We want the pressure at which Ni3PtSi4 (R3) has a lattice parameter a of 6.36 Å. A deviation of up to 0.01 Å is acceptable. The calculations use LDA in VASP 6.6.1. Only the settings 0, 3, 6 and 12 GPa are open to us.

The search starts at 0 GPa, which gives 6.47 Å. At this point the value is too high. A known fact helps here: pressure usually shortens the lattice parameters. It points the search toward 6 GPa. The value for 6 GPa is 6.42 Å. A linear estimate from the last two runs points to about 13.2 GPa. The closest setting we can use is 12 GPa. The result there is 6.37 Å. This falls within the tolerance. No further runs are needed.

The table lists every run described above, in the order in which it was made.

| pressure (GPa) | a (Å) |
|---|---|
| 0 | 6.47 |
| 6 | 6.42 |
| 12 | 6.37 |